At which thickness of a film with (11-20) faces does the minimum direct gap of BN (wurtzite) come to 5.490 eV, within 0.030 eV? To answer this, HSE06@PBE calculations are run in GPAW at several settings. The calculations start from structures that were relaxed earlier with PBE. Runs are available only at the following settings: 3.8, 5.1, 6.4 and 7.7 Å.

The starting point is 7.7 Å, and the result there is 5.728 eV.

The first run used the setting at one end of the available range, and its result was too high. Only settings on one side of it remain, so the next run uses 6.4 Å, which gives 5.495 eV. The search is complete after two runs, because this value is within the tolerance.